## Finding the right strain along [100] under uniaxial stress for a chosen uniaxial stress in ReMoS4 (Pm)

The goal is a uniaxial stress of -0.71 GPa for ReMoS4 (Pm), give or take 0.10 GPa. The question is what strain along [100] under uniaxial stress gets there. We use PBE+D3(BJ) calculations in VASP to find out. Runs were possible at a fixed set of settings only. These were -1, -0.5, +0.5 and +1 %.

We start at -1 %. The result is -1.49 GPa.

The search tries -0.5 % next and gets -0.73 GPa. The reason for this choice is simple. The value was too low, and more stretching needs more tensile stress.

The target is reached, and the search ends after two runs.